Which share of Cd replaced by Zn gives Cd4TeSeS2 (Pm) a volume per atom of 25.30 Å³, within 0.30 Å³? To find out, we ran PET-MAD-S 1.6 calculations in UPET 0.3.1 at several settings. We were able to run the calculations at 0, 37.5, 50, 75 and 100 %, and at no other settings.

We begin at 0 %, which yields 28.48 Å³. Since the value from the first run is too high and that run already used the end of the range, every remaining candidate lies on one side. The next candidate, 37.5 %, gives 26.09 Å³.

A straight line through the last two runs reaches the target at about 50 %. The nearest available setting is 50 %, which gives 25.35 Å³. Since this matches the target of 25.30 Å³ within the tolerance, no further runs are needed.